Searching crystals of space group R-3m for a chosen minimum direct gap

Using HSE06 in VASP, we will calculate the minimum direct gap of 12 crystals of space group R-3m one by one until we find one at 1.9 eV, allowing a deviation of 0.2 eV. These calculations start from structures that had already been relaxed with PBEsol.

To guide the choice, the table below gives the known mean atomic mass for every candidate.

| candidate | mean atomic mass (u) |
|---|---|
| Mg3ZnSn2O8 | 36 |
| Mg2SeS | 40 |
| ScGaN2 | 36 |
| Ba2PBr | 96 |
| KScO2 | 29 |
| KCu3O2 | 44 |
| Mg3ZnGe2O8 | 29 |
| Cu2Se | 69 |
| Mg3ZnSi2O8 | 23 |
| LiSbTe2 | 96 |
| NaYSe2 | 67 |
| B6O | 12 |

Here a trend helps: among crystals of space group R-3m, a higher mean atomic mass mostly goes with a smaller minimum direct gap, according to earlier results. This guides which candidate to try next. First on the list is Mg2SeS, which gives a minimum direct gap of 3.7 eV. The value lies above the target. A crystal with a higher mean atomic mass is therefore next: NaYSe2, whose mean atomic mass is 67 u. It gives 3.7 eV. Because the result is too high, we choose Ba2PBr, whose mean atomic mass of 96 u is higher. Its result is 1.9 eV. That value is close enough to the target of 1.9 eV, and this crystal is the one the search was after. It took three runs.